Candidates are taken from 12 crystals of space group Cm and calculated one by one with UPET at the PET-OMat-S level, until one has a shear modulus within 3 GPa of 87 GPa. The volume per atom of each candidate is known from earlier calculations:

```
candidate       volume per atom (Å³)
IrRuW2O10                      13.51
AlIn5As3P3                     26.93
Al5Ga6InSb9As3                 28.88
Si8Ge3Sn                       22.28
Al2In4Sb3P3                    29.00
CdAg2SnTe3S                    32.18
K4Na2Al2As3P                   27.48
Ni2SbAs                        15.99
Co2NiRhRu                      12.06
MgCu5S6                        18.49
In2CdSnAsP3                    27.11
Nb5TeSeS2                      18.85
```

For crystals of space group Cm, earlier results indicate that the shear modulus is mostly lower where the volume per atom is larger. Candidates are selected accordingly.

For Co2NiRhRu, the first candidate, the calculation gives 104 GPa. The result exceeds the target. The next choice, Ni2SbAs, has a larger volume per atom of 15.99 Å³ and gives 40 GPa. A straight line through the last two results puts the target at a volume per atom of about 13.10 Å³. Of the candidates left, IrRuW2O10 comes nearest, at 13.51 Å³, and it gives 86 GPa. This is the crystal being searched for, and the search ends.